At which biaxial strain in the (111) plane does the volume per atom of Ge (Ia-3) reach 20.46 Å³, within 0.04 Å³? Calculations with PBEsol in GPAW 26.7.0 answer this. Each candidate setting must come from this list: -3, -2, -1 and 0 %.

We start at -1 % and obtain 20.71 Å³. So far the result is too high, and physics points the way: stretching a crystal usually gives it more volume. The search therefore tries -3 % and obtains 20.17 Å³. Fitting a straight line to the last two runs, we expect the target at about -1.9 %. The run at -2 %, the nearest setting, returns 20.43 Å³. The value falls inside the tolerance around the target, which ends the search after three runs.